Which of 10 crystals of space group P2/c has a mean nearest-neighbour distance of 1.72 Å, within 0.02 Å, is determined by calculating the mean nearest-neighbour distance of one candidate at a time with r2SCAN in the unnamed plane-wave code.

The mean atomic mass of each candidate is already known and is listed below.

```
candidate  mean atomic mass (u)
TaInO4                     60.0
TaAlO4                     45.3
CuWO4                      51.9
CaCuAuSn2                 107.6
YNbO4                      41.0
TaBiO4                     75.7
TaGaO4                     52.4
SnSiO3                     39.0
NiWS4                      61.8
ScNbO4                     33.6
```

Earlier results for crystals of space group P2/c show that those with a higher mean atomic mass mostly have a larger mean nearest-neighbour distance. This guides the choice of candidates.

TaGaO4 is calculated first. Its mean nearest-neighbour distance is 1.93 Å. This is above the target, so a crystal with a lower mean atomic mass is taken next: SnSiO3, with a mean atomic mass of 39.0 u. It gives 1.73 Å. The value is within the tolerance of the target, so this is the crystal that was looked for, and two runs were needed.